Finding the biaxial strain in the (100) plane that gives ZrHfTi2Si8 (Pm) the wanted mean nearest-neighbour distance

Goal: find the biaxial strain in the (100) plane at which ZrHfTi2Si8 (Pm) has a mean nearest-neighbour distance of 2.5334 Å, give or take 0.0010 Å. Method: SevenNet-l3i5 in SevenNet. Calculations were possible at -1.6, -0.8, 0, +0.8 and +1.6 %, and at no other settings.

Run 1 at +0.8 % comes out at 2.5470 Å.

The value so far is too high. Since stretching a crystal usually moves its atoms apart, the next run goes to 0 %, which gives 2.5419 Å.

A straight line through the last two runs reaches the target at about −1.33 %. The nearest available setting is −1.6 %, which gives 2.5337 Å.

That meets the target of 2.5334 Å within the tolerance. The search is finished.